At which biaxial strain in the (001) plane does the band gap of Ca2SnTeO6 (C2/m) reach 1.293 eV, within 0.010 eV? This section answers the question with PBE+D3 calculations in CP2K. Before these calculations, the structures had been relaxed with another method, PBE. Calculations are available at 0, +0.5, +1 and +1.5 % and at no other settings.

We start at 0 %. This gives 1.363 eV. The first run used a setting at one end of the range, and its value came out too high. Only settings on one side remain, so the next run uses +0.5 %. It gives 1.318 eV. If we draw a straight line through the last two results, it meets the target at roughly +0.78 %. We use the closest setting, +1 %, and obtain 1.270 eV. Neither +0.5 % nor +1 % gives a result within the tolerance, although 1.293 eV lies between their results and no setting exists between them. Of the two, +1 % is closer, with 1.270 eV. If we draw a straight line between the two results, it meets the target at about +0.76 %.